The strain normal to the plane of MgGeN2 (R-3m) as a function of biaxial strain in the (0001) plane: locating a target value

Our question concerns MgGeN2 (R-3m): which biaxial strain in the (0001) plane yields a strain normal to the plane of -0.49 % within 0.05 %? We proceed by running MACE-MPA-0+D3(BJ) calculations in MACE. Calculations are available only at -2, -1, +1 and +2 %, so the answer has to be one of these settings.

The first run, at +1 %, gives -0.24 %.

+2 % is the next choice: the value is too high, and a crystal that is stretched in a plane usually gets thinner across it. It yields -0.49 %. Since this is within the tolerance of the target value, the search is complete after two runs.